We search 12 crystals of space group P2/m for one with a Young's modulus of 65.41 GPa, within 2.00 GPa. Each candidate is calculated separately with MACE-MPA-0+D3(BJ) in MACE 0.3.16.

For each candidate, the volume per atom is known from earlier calculations:

```
candidate   volume per atom (Å³)
BaSrBi4O12                17.175
ZrHf2TiS8                 21.171
MgZnI4                    32.498
NaSbTeSe                  27.785
Y2ScInN4                  13.107
MgZnBr4                   25.430
MgZnCl4                   21.878
PtSnS4                    20.462
HfPtSe4                   22.722
ZrSn3S8                   22.178
Sb4Te5Se                  30.632
TlCu7O4                   14.111
```

We use a trend from earlier results for crystals of space group P2/m: where the volume per atom is larger, the Young's modulus is mostly lower. The first candidate is MgZnBr4. Its Young's modulus comes out as 33.48 GPa. Since the result is too low, the next candidate has a smaller volume per atom: HfPtSe4, at 22.722 Å³, giving 46.37 GPa. A line through the last two points suggests a volume per atom of roughly 18.722 Å³. Among those left, BaSrBi4O12 is closest at 17.175 Å³ and gives 72.12 GPa. The linear estimate is a volume per atom of about 18.620 Å³. The closest remaining candidate is PtSnS4, at 20.462 Å³, which gives 72.11 GPa. Since the result is too high, the next candidate has a larger volume per atom: ZrHf2TiS8, at 21.171 Å³, giving 65.43 GPa. The result meets the target of 65.41 GPa, so this is our crystal.